## Finding the share of Se replaced by S that gives Bi2TeSe2 (R-3m) a target lattice parameter a

Search for Bi2TeSe2 (R-3m): at what share of Se replaced by S is the lattice parameter a equal to 7.34 Å, within 0.01 Å? Each run is an r2SCAN+D3(BJ) calculation in VASP 6.6.1. Runs are available only at 0, 33.3, 66.7, 83.3 and 100 %.

Run 1 at 100 % gives 7.20 Å. The first run sat at an extreme setting and came out too low. That leaves settings on one side only. 83.3 % is next. It gives 7.22 Å. That step was too small. The next run goes further, to 66.7 %. It gives 7.24 Å. The last step moved toward the target but stopped short. A run further on, at 33.3 %, gives 7.29 Å. Right direction, but not far enough. So the next run is at 0 %. Result: 7.34 Å. That is close enough to 7.34 Å. Search done after five runs.